This part of the data set asks which of 16 crystals of four elements has a band gap of 4.268 eV, within 0.200 eV. The band gap is calculated for one candidate at a time with DD-r2SCANH in the unnamed plane-wave code. The geometries were not relaxed with the method used for the values here, but with HSE06.

The table below lists the mean atomic mass of each candidate, which was known before the search began.

| candidate | structure | mean atomic mass (u) |
|---|---|---|
| Ba2HfSe2S2 | I4/mmm | 96 |
| LiAgB2Te4 | I-4 | 81 |
| Cd2Si2AsP3 | C2 | 56 |
| Li2InBS4 | I-4 | 33 |
| LaLuGa2O6 | R32 | 55 |
| Mg2ZrTi3O10 | Cm | 28 |
| Y2ScCu3O6 | C2/m | 42 |
| Lu2VBiO8 | I-4 | 61 |
| Cd2Ge2AsP3 | C2 | 67 |
| LiAgB2Se4 | I-4 | 57 |
| Zr4PdPt3Ge4 | P-43m | 112 |
| Al2GaAg3S6 | P31m | 53 |
| Mg2AlCuSe4 | I-42m | 57 |
| Ti4PdPt3Ge4 | P-43m | 98 |
| MgZrTiO5 | Cmc2_1 | 30 |
| Mg2Zr3TiO10 | Cm | 33 |

Within crystals of four elements, previous results show an opposite trend between the two properties: as the mean atomic mass increases, the band gap mostly decreases. The next candidate is chosen with this in mind. The search starts with Mg2AlCuSe4, whose band gap turns out to be 3.264 eV. The last result is too low, so a crystal with a lower mean atomic mass is next: Y2ScCu3O6, whose mean atomic mass is 42 u. It gives 4.327 eV. With this result the search is complete. It took two runs in total.